The search covers 11 films with (100) faces. Sought: a band gap of 0.95 eV within 0.10 eV, calculated with LDA in CP2K, one candidate per run. Candidates and their mean nearest-neighbour distance from prior calculations:

```
candidate        crystal structure                     film  mean nearest-neighbour distance (Å)
InSb(100)                        –  12 Å, Sb at the surface                               3.0023
ZrTiSi2(100)                Pmn2_1                    3.7 Å                               2.4857
AlGaInN3(100)                 P2_1                    9.8 Å                               1.8919
CuSe2(100)                    Pnnm                    9.9 Å                               2.3770
TiSiO4(100)                   Cmmm                    9.4 Å                               1.7656
BiPO4(100)                    Cmcm                   10.5 Å                               1.6769
TiO2(100)                        –   14 Å, O at the surface                               1.8547
Si2Ge2SnC(100)                Imm2                    3.6 Å                               2.0998
GaIn2As3(100)                 Imm2                    8.4 Å                               2.4893
BSbO4(100)                     I-4                    7.2 Å                               1.5189
Sc2GeTe3Se(100)               Imm2                    8.6 Å                               2.6589
```

Earlier results for films with (100) faces show that a larger mean nearest-neighbour distance mostly goes with a smaller band gap. This guides the choice of the next candidate.

1. The first candidate, BSbO4(100), gives 2.60 eV.
2. The result is too high. The next candidate is CuSe2(100), with a larger mean nearest-neighbour distance of 2.3770 Å. It gives 0.00 eV.
3. A linear estimate through the last two points gives a mean nearest-neighbour distance of about 2.0635 Å. Candidate Si2Ge2SnC(100) (2.0998 Å) is nearest and gives 0.93 eV.

This crystal meets the target within tolerance, found after three runs. End of search.